### Finding a wanted elastic constant C13 among crystals of four elements

The question is which of 10 crystals of four elements has an elastic constant C13 of 16 GPa, within 2 GPa. I calculated the elastic constant C13 for one candidate at a time, with PBEsol in CP2K 2026.2. Each candidate's mean nearest-neighbour distance is known from earlier calculations, as follows:

| candidate | structure | mean nearest-neighbour distance (Å) |
|---|---|---|
| GePbTeSe | P4/mmm | 3.03 |
| Al2InAsP2 | I-4m2 | 2.44 |
| MgAlInO4 | R3m | 1.96 |
| CdGeSbN | P3m1 | 2.17 |
| CsKIBr | P4mm | 3.42 |
| BaSnPCl | R3m | 2.96 |
| AlIn2AsP2 | P3m1 | 2.49 |
| AlCd2AgSe4 | I-42m | 2.51 |
| Sr2TiPbO6 | P4/mmm | 2.15 |
| GeSnPCl | R3m | 2.77 |

The choice was guided by earlier results for crystals of four elements. In those, a larger mean nearest-neighbour distance mostly came with a lower elastic constant C13.

I started with MgAlInO4, which gives 109 GPa.

The result is above the target. I moved to a crystal with a larger mean nearest-neighbour distance, CsKIBr with 3.42 Å. It comes out at 4 GPa.

That is too low. So the next candidate has a smaller mean nearest-neighbour distance: GePbTeSe, at 3.03 Å. It gives 6 GPa.

The value is too low. Next came GeSnPCl, with a smaller mean nearest-neighbour distance of 2.77 Å. That gives 35 GPa.

The linear estimate from the last two results points to a mean nearest-neighbour distance near 2.94 Å. The closest remaining candidate is BaSnPCl, with 2.96 Å. Its result is 16 GPa.

So this is the crystal that meets 16 GPa.